# Biaxial strain in the (0001) plane required for a target volume per atom in AlNi (R-3m)

Calculations with r2SCAN in VASP 6.6.1 were used to find the biaxial strain in the (0001) plane at which the volume per atom of AlNi (R-3m) came to 12.19 Å³, to within 0.04 Å³. Runs were available for 0, +1.5, +3 and +4.5 %, and only for these.

The search began at +3 %, which gave 12.73 Å³. +1.5 % was run next and gave 12.46 Å³. It lay on the side indicated by physics, since stretching a crystal usually gives it more volume and the value so far had been too high. A straight line through the last two runs reached the target at about 0.0 %. The nearest available setting was 0 %, which gave 12.19 Å³. Since this met the target within the tolerance, the search was complete after three runs.